Screening crystals of two elements by elastic constant C13

Target: an elastic constant C13 of 169.78 GPa, within 5.00 GPa. Candidates: 14 crystals of two elements. Each is calculated with SevenNet-l3i5 in SevenNet 0.13.0, one at a time. Earlier calculations give the volume per atom for each candidate. These values are listed below.

| candidate | structure | volume per atom (Å³) |
|---|---|---|
| TiCu | R-3m | 14.932 |
| Al2Re | CdI2 type | 14.080 |
| CdS | wurtzite | 26.235 |
| ZnO | P6_3mc | 12.402 |
| Ge3Sb4 | P31c | 31.851 |
| Ni2Pd | CdI2 type | 12.671 |
| Al6Co | I4/mmm | 15.204 |
| Ge3Sn | P-4m2 | 26.331 |
| Ni3Au | R-3m | 13.161 |
| Co2Cu | I4/mmm | 11.398 |
| Ge3N4 | P6_3/m | 12.694 |
| Al5Ru | I4/mcm | 16.787 |
| AlPd7 | I4/mmm | 15.193 |
| Y6O | P-31m | 26.916 |

Earlier results for crystals of two elements show that those with a larger volume per atom mostly have a lower elastic constant C13. This guides the choice.

We start with Al2Re, which gives 146.42 GPa. The value is below the target, so we pick a smaller volume per atom. Co2Cu has 11.398 Å³ and gives 170.03 GPa. This crystal matches the target. No further candidates are needed.